The question here is at which share of Al replaced by In the lattice parameter a of AlBN2 (Cm) reaches 5.90 Å, to within 0.04 Å. We answer it with PBEsol calculations in VASP. The runs are restricted to 0, 33.3, 66.7 and 100 %. No other settings can be used.

Starting at 66.7 %, the result is 6.23 Å. Too high, then, and with one run there is no telling which direction helps. A run at 100 % follows and yields 6.51 Å.

From a straight line through the last two runs, the target should lie near 27 %. A run at 33.3 %, the nearest setting on offer, gives 5.93 Å. The result lies within the tolerance, which ends the search after three runs.